The question is at which pressure the band gap of Mg2Si (antifluorite) reaches 0.454 eV, within 0.007 eV. We answer it with WC calculations in PySCF 2.15.1. The crystal structures were relaxed beforehand with PBEsol, a different method from the one used here. The available runs are at 0, 2, 4 and 6 GPa only.

Run one, at 0 GPa: 0.308 eV. The first run used a setting at the end of the range. Its result was too low. Only settings on one side remain. The next run uses 2 GPa. It gives 0.361 eV.

Fit a straight line to the last two results and the target lands at roughly 5.5 GPa. At 6 GPa, the nearest setting, we get 0.451 eV. That is inside the tolerance. No further runs are needed.